## How a crystal with a target ionisation energy is picked out from films with (10-10) faces that contain selenium

The question is which of 12 films with (10-10) faces that contain selenium has an ionisation energy of 5.1 eV, within 0.1 eV. It is answered by calculating the ionisation energy of the candidates one by one, with HSE06 in VASP. The crystal structures used here had been relaxed beforehand with a different method, PBEsol.

For each candidate, the band gap has been calculated before. The values are as follows.

| candidate | crystal structure | film | band gap (eV) |
|---|---|---|---|
| ZnBe3Cd2Te3Se3(10-10) | P31m | 18.3 Å | 2.5 |
| HgSe(10-10) | wurtzite | 15.1 Å | 0.8 |
| Cd3Se2S(10-10) | – | 11 Å, S at the surface | 2.2 |
| MgZnSe2(10-10) | P6_3mc | 7.1 Å | 2.6 |
| Zn2TeSe(10-10) | – | 7 Å, Se at the surface | 2.9 |
| Zn3Se2O(10-10) | – | 10 Å, O at the surface | 2.2 |
| Sn3Te2Se(10-10) | P-3m1 | 7.6 Å | 0.8 |
| Zn3TeSe2(10-10) | – | 10 Å, Te at the surface | 2.1 |
| ZnSe(10-10) | – | 10 Å, Se at the surface | 2.8 |
| Pb6SeS5(10-10) | P-3m1 | 10.9 Å | 1.3 |
| Cd4TeSe3(10-10) | – | 15 Å, Te at the surface | 1.4 |
| SnPb2Te2Se(10-10) | P-3m1 | 15.4 Å | 0.8 |

From earlier results it is known that, for films with (10-10) faces that contain selenium, the ionisation energy is mostly higher when the band gap is larger. This rule, which is limited to films with (10-10) faces that contain selenium, is followed here.

First, SnPb2Te2Se(10-10) is calculated, and a value of 4.6 eV is found. The value is too low. The next candidate is therefore Cd4TeSe3(10-10), whose band gap of 1.4 eV is larger, and 5.6 eV is found for it. A straight line through the last two results puts the target at a band gap of about 1.1 eV. Of the remaining candidates, Pb6SeS5(10-10) comes nearest, with 1.3 eV, and gives 5.1 eV. With this crystal the target is reached, so no further candidates need to be calculated.